This search determines the share of Ga replaced by In that gives Ga3AsP2 (Cc) a band gap of 0.776 eV within 0.030 eV. Each run is an r2SCAN calculation in the unnamed code. The available settings are limited to 0, 33.3, 66.7, 83.3 and 100 %.

At 33.3 %, the first calculation gives 1.338 eV.
The result lies above the target. With only one run the trend is unknown, so 83.3 % is tried next and gives 0.783 eV.
The result lies close enough to the target of 0.776 eV, so no further run is needed.